This section describes how I searched 12 crystals that contain gallium for an electronic permittivity of 7.7 (within 0.2), computing the electronic permittivity for each candidate in turn with r2SCAN in the unnamed code.

Each candidate's minimum direct gap was already available from earlier calculations. I list them here.

```
candidate     structure  minimum direct gap (eV)
YGaCO            P6_3mc                      2.9
GaIn3O6              R3                      2.1
YGaO3              R-3c                      4.9
Al3GaO6             R-3                      5.8
GaAlN2           Pmc2_1                      3.6
AgGaS2            I-42d                      1.6
GaN            wurtzite                      2.4
Y2Sc2Ga2InN7       Imm2                      1.6
LiGaS2            I-42d                      3.6
AlGaTe5             I-4                      1.7
AlGa2AsN2        C222_1                      1.3
YV2GaO8             I-4                      2.3
```

For crystals that contain gallium, earlier calculations show that the electronic permittivity mostly falls as the minimum direct gap rises: a larger minimum direct gap usually comes with a lower electronic permittivity. This guided my choice. The electronic permittivity of Al3GaO6, the first candidate, is 3.2. The value is below the target. Moving to a smaller minimum direct gap, I calculated YGaCO, whose minimum direct gap is 2.9 eV, and found 7.2. The last two results, joined by a straight line, point to a minimum direct gap of about 2.5 eV. Among those left, GaN is closest, at 2.4 eV. It yields 5.4. The result for GaN moved away from the target, contrary to the rule of thumb, so the minimum direct gap is clearly not the only factor. I continued the search from here. Since the result falls short of the target, the next candidate has a smaller minimum direct gap. I took AlGa2AsN2 (1.3 eV) and obtained 7.7. This crystal is therefore the one I was looking for.